# Finding the biaxial strain in the (001) plane that gives Nb (bcc) a set in-plane stress

GPAW 26.7.0 calculations with r2SCAN guide the search. The target is an in-plane stress of 3.18 GPa for Nb (bcc), within 0.70 GPa. We vary the biaxial strain in the (001) plane. We restrict the search to the settings we can compute, which are -3, -1.5, +1.5 and +3 %.

We start at +3 %. The result is 4.88 GPa. Our current result is too high. Because more stretching needs more tensile stress, we choose +1.5 % next. That run gives 2.95 GPa.

This meets the target of 3.18 GPa. The search ends. To hit 3.18 GPa exactly, the setting would be about +1.68 %, by interpolation between the runs.